### Which share of N replaced by P gives the lattice parameter c we want for YAl3N4 (Cm)

We want the share of N replaced by P at which YAl3N4 (Cm) has a lattice parameter c of 6.15 Å, to within 0.06 Å. To find it we run PBE in VASP at several settings. Calculations can be done at 0, 25, 50, 75 and 100 %, and at no other setting.

Starting point: 75 %, which gives 6.72 Å. Too high, but one point says nothing about the direction. A second run at 50 % gives 6.16 Å. That is close enough to 6.15 Å to count, so the search ends after two runs.